Aim of this series: the shear strain between [110] and [001] giving CaMnBi2 (P4/nmm) a mean nearest-neighbour distance of 3.0695 Å within 0.0010 Å, found from runs with PW91 in SIESTA 5.4.2. Settings available for the runs: 0, +1.5, +3 and +4.5 %. Nothing in between could be run.

First run at 0 %: 3.0882 Å.

The result of the first run, made at an end of the range of settings, was too high. That left only the settings on one side. +1.5 % was tried next and gave 3.0815 Å.

A linear estimate placed the target at about +4.2 %. The run was made at +4.5 % instead, as the nearest possible setting, and gave 3.0689 Å.

The result lay within the tolerance, so the search stopped there.